In this example we search 15 crystals of space group P3m1 for one with a density of 7.532 g/cm³, within 0.100 g/cm³. Each candidate's density is calculated in turn with PET-OMAD-S in UPET. We can make use of the mean atomic mass, which is known for every candidate and given in this table.

```
candidate,mean atomic mass (u)
Sc3Ga2InN6,39.4
Al2B6AsP7,25.7
TiMoSiGe,61.1
ZrMoC2,52.8
Y2AlInN4,47.0
CuAuPdSn2,120.9
CaZn2BiAs,90.9
YAlN2,36.0
MgCd3O4,53.2
Al7InN8,26.0
GaIn2P3,65.4
GaB2SbAs2,60.5
GaInBSb3,93.4
AlCuAg,66.1
GaAlN2,31.2
```

A helpful pattern from earlier results on crystals of space group P3m1 is that a higher mean atomic mass usually comes with a higher density. We follow it when choosing.

We start with MgCd3O4, whose density comes out as 5.837 g/cm³. Since the value is too low, we look for a higher mean atomic mass. AlCuAg has 66.1 u, and its result is 7.538 g/cm³. That falls within the tolerance, so the search among the crystals is complete.